**Finding the biaxial strain in the (001) plane that gives KHf2BiO6 (Amm2) a chosen minimum direct gap**

The aim is to set the biaxial strain in the (001) plane so that KHf2BiO6 (Amm2) reaches a minimum direct gap of 3.50 eV, to within 0.03 eV. Calculations with PBE in CP2K 2026.2 are used for this. Bear in mind that the runs are limited to 0, +1.5, +3 and +4.5 %.

A first calculation at +1.5 % gives 3.71 eV.

The result lies above the target, and one run gives no direction. So we also run at +3 %, which gives 3.60 eV.

On a straight line through the last two results, the target lies at about +4.4 %. At +4.5 %, the nearest available setting, we get 3.45 eV.

We stop here with no setting found. Between the neighbours +3 % and +4.5 %, the results straddle 3.50 eV. Neither is within the tolerance. +4.5 % is nearest, giving 3.45 eV. A straight line through both results hits the target at around +4.0 %.